Matching a given bulk modulus among crystals that contain lead

Among 13 crystals that contain lead, the one with a bulk modulus of 56.4 GPa, within 1.0 GPa, is sought. Candidates are calculated one after another with LDA, using CP2K.

Earlier calculations give the following values of mean nearest-neighbour distance for the candidates.

| candidate | mean nearest-neighbour distance (Å) |
|---|---|
| SnPb2TeS2 (C2/m) | 2.90 |
| ZnPb2Te2S (P-3m1) | 2.88 |
| YPb3 (Cu3Au type) | 3.34 |
| SiGe2Pb (Pmm2) | 2.48 |
| PbTiO3 (P4mm) | 1.98 |
| SnPb3Te4 (Cmmm) | 3.15 |
| PbS (rock salt) | 2.90 |
| Pb4Te3S (Pm-3m) | 3.12 |
| SnPb3Te3Se (P4/mmm) | 3.07 |
| SiGe2Pb (P3m1) | 2.46 |
| SnPb2Te2S (P-3m1) | 3.02 |
| Pb2TeS (P4/mmm) | 3.05 |
| Cd3PbS4 (Pm-3m) | 2.75 |

Previous results for crystals that contain lead show mean nearest-neighbour distance and bulk modulus varying in opposite directions in most cases, those with a larger mean nearest-neighbour distance having a lower bulk modulus. This was used to direct the search. The first candidate is Cd3PbS4, with a calculated bulk modulus of 79.2 GPa. To lower the result, a candidate with a larger mean nearest-neighbour distance is selected: SnPb3Te4 (3.15 Å), giving 48.9 GPa. From the last two results, a linear estimate gives a mean nearest-neighbour distance of roughly 3.05 Å. The nearest remaining candidate, Pb2TeS, has 3.05 Å and gives 56.2 GPa. As the result lies within the tolerance, the search ended with this crystal.